Screening crystals of three elements for a given Debye temperature

Which of 14 crystals of three elements has a Debye temperature of 281 K, within 20 K? To answer this, I calculated the Debye temperature of one candidate after another with PET-OMAD-S+D3(BJ) in UPET. Each candidate's mean nearest-neighbour distance was already available from earlier calculations. I list them here.

```
candidate         mean nearest-neighbour distance (Å)
Si7SnC8 (Pm)                                     1.88
MgZnSe2 (P6_3mc)                                 2.45
GaInN2 (R-3m)                                    2.17
Al4As3P (Amm2)                                   2.39
LaOF (R-3m)                                      2.45
ZnCd2Te3 (Imm2)                                  2.66
Zn7Se3S4 (R3m)                                   2.33
YGaN2 (Pmc2_1)                                   2.01
Ga4As3P (Amm2)                                   2.38
Cd2SeS (P-4m2)                                   2.53
ZnCdTe2 (P3m1)                                   2.65
LiGaSe2 (P-3m1)                                  2.60
Ga7Sb2As5 (R3m)                                  2.46
B4As3N (P-43m)                                   1.82
```

For crystals of three elements, earlier calculations show that the Debye temperature mostly falls as the mean nearest-neighbour distance rises: a larger mean nearest-neighbour distance usually comes with a lower Debye temperature. This guided my choice.

Starting with LaOF, I obtain 491 K.

To bring the result down, I turned to ZnCd2Te3, which has a larger mean nearest-neighbour distance of 2.66 Å. Its result is 175 K.

The last two results, joined by a straight line, point to a mean nearest-neighbour distance of about 2.59 Å. Among those left, LiGaSe2 is closest, at 2.60 Å. It yields 272 K.

For LiGaSe2, I obtain 272 K, which satisfies the target after three runs.